## Finding the share of P replaced by As that gives MgP4 (P2_1/c) a target onset of strong absorption

The question is at which share of P replaced by As the onset of strong absorption of MgP4 (P2_1/c) reaches 2.941 eV, within 0.040 eV. I answered it with r2SCAN (shifted to the evGW0@r2SCAN gap) calculations in VASP 6.6.1. Keep in mind that I can only compute at 0, 12.5, 50, 75 and 100 %.

First I tried 100 %. That gives 2.122 eV. A run at one limit of the range gave a value that is too low. The search can only move inward from there. Next comes 75 %, with a result of 2.210 eV. That moves toward the target but falls short, so I pushed on to 12.5 %. The result is 2.804 eV. That step went the right way but not far enough, so I went further, to 0 %. It gives 2.965 eV. That meets the target within the tolerance, after four runs. For exactly 2.941 eV, interpolation between the runs gives about 1.9 %.